Which of 11 crystals that contain beryllium has a volume per atom of 17.25 Å³, within 0.30 Å³? I calculated the volume per atom with WC in SIESTA, one candidate at a time.

For all candidates, the mean atomic mass was known beforehand. It is listed here.

```
candidate    structure  mean atomic mass (u)
LiBeAs          P4/nmm                  30.3
CaBe2Ge2        P4/nmm                  40.7
BeCo3O4          I-42m                  31.2
LaYBe3As4        P-6m2                  61.6
ZnBeTeSe          P3m1                  70.2
ZnBe3Se4          P3m1                  51.0
Zn3Be2Se2S3        R3m                  46.8
HfBeSi        P6_3/mmc                  71.9
LiBeBi          P4/nmm                  75.0
BeCdNCl           P3m1                  42.7
Be3HgSeS3         P3m1                  50.3
```

I relied on a trend seen in earlier results for crystals that contain beryllium: where the mean atomic mass is higher, the volume per atom is mostly larger as well.

The first candidate is CaBe2Ge2, and its volume per atom comes out as 15.61 Å³. The result lies below the target, so the next candidate was Zn3Be2Se2S3, with a higher mean atomic mass of 46.8 u. Its result is 18.65 Å³. A straight line through the last two results puts the target at a mean atomic mass of about 44.0 u. Of the remaining candidates, BeCdNCl comes nearest, at 42.7 u. It gives 17.02 Å³. So this is the crystal that the search was meant to find, reached after three runs.